Which pressure gives SiS2 (P3_221) a maximum zone-centre phonon frequency without LO shift of 567.6 cm⁻¹? We accept results within 1.0 cm⁻¹. The calculations use the unnamed code with r2SCAN. We can only run the calculation at 0, 1.5, 3 and 4.5 GPa. No other settings are available.

At 0 GPa, the first run gives 544.2 cm⁻¹.

The first run already sat at an end of the range and came out too low. So the search can only move in one direction. We try 3 GPa next. It gives 560.7 cm⁻¹.

We draw a straight line through the last two results. It meets the target near 4.3 GPa. We run at 4.5 GPa, the closest setting, and get 567.5 cm⁻¹.

This is close enough to 567.6 cm⁻¹. The search ends after three runs.